Problem: find the biaxial strain in the (100) plane for which the calculated effective hole mass of BiSbS3 (C2) lies within 0.01 mₑ of 0.93 mₑ. Method: PBE, in CP2K. Only the following settings are available for runs: 0, +1.2, +2.4 and +3.6 %.

The run at 0 % comes first and gives 0.85 mₑ. An initial calculation at the limit of the range gave a value below the target. Only settings in one direction are therefore left, and +2.4 % follows with 0.95 mₑ. The target lies between the results at 0 % and +2.4 %, so we try +1.2 %, which lies between them. It gives 0.90 mₑ. Between +1.2 % and +2.4 %, which are adjacent settings, the result crosses the target of 0.93 mₑ. Neither of them is within the tolerance, however. Of the two, +2.4 % comes closest with 0.95 mₑ. Drawing a straight line between the two results, we would expect the target at about +1.9 %.